For Al2BiP (R3m), the goal is a density of 4.57 g/cm³ within 0.01 g/cm³, and PBE calculations in VASP 6.6.1 are used to find the biaxial strain in the (11-20) plane that achieves it. Runs were possible at -0.75, 0, +0.75 and +1.5 % and at no other settings, which limits the question to these points.

The first run, at 0 %, gives 4.62 g/cm³. The value so far was too high. Because stretching a crystal usually lowers its density, the next run used +1.5 %, which gave 4.52 g/cm³. A straight line through the last two runs reaches the target at about +0.75 %. The nearest available setting is +0.75 %, which gives 4.57 g/cm³. The result falls within the tolerance, which ends the search after three runs.